For NiAg (P4/mmm), the mean nearest-neighbour distance is to be brought to 2.648 Å, within 0.001 Å, by varying the strain along [001] under uniaxial stress. Calculations with PBEsol in VASP supply the values. Results can be obtained at -2.4, -1.2, 0, +1.2 and +2.4 %, but not at intermediate settings.

At 0 %, the starting point, the result is 2.656 Å. It is established that stretching a crystal usually moves its atoms apart. With the value so far too high, the search continues at -2.4 %. The result is 2.640 Å. A straight line through the last two runs reaches the target at about -1.2 %. The nearest available setting is -1.2 %, which gives 2.648 Å. With 2.648 Å at -1.2 %, the requirement is satisfied. In total, three runs were made.